We look for a crystal among 9 crystals that contain fluorine whose band gap is 4.496 eV, within 0.200 eV. The band gap is calculated with PBE, using CP2K, for one candidate after the other. Earlier calculations give the formation energy for every candidate, as shown in the following table.

| candidate | formation energy (eV/atom) |
|---|---|
| BaMgF4 (P4/mmm) | -3.41 |
| Ca3MgF8 (Pm-3m) | -3.74 |
| MgCuF3 (P2/m) | -2.36 |
| K4PdPtF12 (R-3m) | -2.13 |
| CdPb2F6 (I4/mmm) | -2.22 |
| NaMgF3 (cubic perovskite) | -3.13 |
| BaCaF4 (P4/mmm) | -3.84 |
| BaMgCl2F2 (R-3m) | -2.46 |
| CsNaPb2F6 (R3) | -2.48 |

Among crystals that contain fluorine, earlier results suggest that the band gap is mostly smaller when the formation energy is higher. The search makes use of this trend.

First, we calculate BaCaF4. The result is 6.138 eV.

That is too high. Moving to a higher formation energy, we take NaMgF3, whose formation energy is -3.13 eV/atom. Its result is 5.793 eV.

The value lies above the target. We therefore choose a crystal with a higher formation energy, namely CsNaPb2F6 (-2.48 eV/atom), which gives 3.719 eV.

After three runs, the search ends without a match. From the results so far and the rule that guided the search, the crystal we are looking for should have a formation energy between -3.13 eV/atom and -2.48 eV/atom. However, none of the untried candidates falls in that range. The closest result was that of CsNaPb2F6, at 3.719 eV.